We search 12 crystals that contain iodine for a formation energy of -1.49 eV/atom, allowing 0.06 eV/atom. The candidates are calculated one after another with PBEsol, using GPAW 26.7.0.

For each candidate the mean nearest-neighbour distance is already known from earlier calculations:

| candidate | mean nearest-neighbour distance (Å) |
|---|---|
| KAgI2 (P-3m1) | 3.14 |
| KSr2AsI2 (P-6m2) | 3.28 |
| KI (rock salt) | 3.50 |
| RbK2BiI6 (Fm-3m) | 3.37 |
| Rb3I2Br (P4/mmm) | 3.68 |
| Cs4Au4I7Br5 (Cmm2) | 2.88 |
| Cs2SnPbIBr5 (Pmmm) | 3.13 |
| Cu2AuI3 (P3m1) | 2.61 |
| KPtS6I (P312) | 2.46 |
| SrCdAsI (Pmm2) | 2.82 |
| Rb2SnPbIBr5 (Pmmm) | 3.12 |
| Rb2GeSnI6 (P4/mmm) | 3.19 |

For crystals that contain iodine, earlier results show that mean nearest-neighbour distance and formation energy mostly move in opposite directions: a larger mean nearest-neighbour distance usually means a lower formation energy. The choice follows from this.

Our first choice is SrCdAsI, and its formation energy is -0.73 eV/atom. To bring the value down, we pick a crystal whose mean nearest-neighbour distance is larger: KSr2AsI2, at 3.28 Å. The result is -1.47 eV/atom. The search is therefore complete after two runs, and this crystal is the answer.